The biaxial strain in the (001) plane that brings Ti5CN4 (I4/m) to a chosen volume per atom

The volume per atom of Ti5CN4 (I4/m) should come to 9.516 Å³, within 0.010 Å³. The question is which biaxial strain in the (001) plane achieves this, and GFN1-xTB calculations in tblite 0.8.0 settle it. Runs were possible at a fixed set of values, namely -0.8, 0, +0.8 and +1.6 %.

At 0 %, the first calculation yields 9.341 Å³. A known effect guides the next step: stretching a crystal usually gives it more volume. The value so far is too low. So the search moves to +1.6 %. That run gives 9.515 Å³. This result is close enough to the target of 9.516 Å³. The search is over after two runs.